The question addressed was which of 11 crystals that contain indium attains a minimum direct gap of 1.81 eV, within 0.05 eV. The minimum direct gap was calculated successively for single candidates, using HSEsol with VASP. All structures had been relaxed previously, using PBE. The mean atomic mass was available for every candidate in advance and is tabulated below.

| candidate | mean atomic mass (u) |
|---|---|
| AlInSbP (P3m1) | 73.6 |
| LiInTe2 (P-4m2) | 94.2 |
| AlIn3N4 (P3m1) | 53.4 |
| YAlIn2N4 (P3m1) | 50.2 |
| ZnIn6SiN8 (P3m1) | 55.9 |
| InPb2BiO6 (Fm-3m) | 83.4 |
| Sc3InN4 (Cmmm) | 38.2 |
| GaInAs2 (P-4m2) | 83.6 |
| In2O3 (R-3c) | 55.5 |
| InAlSb2 (P-4m2) | 96.3 |
| Y2ScInN4 (I-4m2) | 49.2 |

For crystals that contain indium, it was found earlier that the minimum direct gap is mostly smaller where the mean atomic mass is higher. This trend is used in selecting candidates.

1. A first calculation for GaInAs2 gave 0.28 eV.
2. A result below the target was obtained, so Y2ScInN4 was selected, having a lower mean atomic mass of 49.2 u. The calculation gave 1.82 eV.

This crystal is therefore the one that was sought, and the search is ended.